# Looking through crystals of space group P3m1 for the right maximum zone-centre phonon frequency without LO shift

Which of 11 crystals of space group P3m1 has a maximum zone-centre phonon frequency without LO shift of 557.06 cm⁻¹, to within 20.00 cm⁻¹? We calculate the maximum zone-centre phonon frequency without LO shift for one candidate at a time, using MACE-MPA-0+D3(BJ) in MACE.

Before we begin, it helps to look at the mean nearest-neighbour distance of each candidate, known from earlier calculations.

| candidate | mean nearest-neighbour distance (Å) |
|---|---|
| LaScO3 | 2.19 |
| Mg2TeS | 2.53 |
| LaYO3 | 2.33 |
| Al6SbAs5 | 2.46 |
| In6SbAs5 | 2.66 |
| HfSiGe2O8 | 1.70 |
| HfSeS | 2.57 |
| Ga6SbAs5 | 2.47 |
| ScAlSe3 | 2.47 |
| Hf3PtSe5S3 | 2.56 |
| YGaO3 | 2.02 |

Earlier results for crystals of space group P3m1 show that those with a larger mean nearest-neighbour distance mostly have a lower maximum zone-centre phonon frequency without LO shift. We use this to guide our choice.

The first candidate is Mg2TeS. Its maximum zone-centre phonon frequency without LO shift comes out as 337.46 cm⁻¹.

Since the value is too low, we look for a smaller mean nearest-neighbour distance. LaYO3 has 2.33 Å, and its result is 466.79 cm⁻¹.

A linear estimate from the last two results suggests a mean nearest-neighbour distance of about 2.19 Å. Among those left, LaScO3 is nearest at 2.19 Å. Its result is 566.01 cm⁻¹.

The result is near enough to 557.06 cm⁻¹, and this crystal is the one we wanted.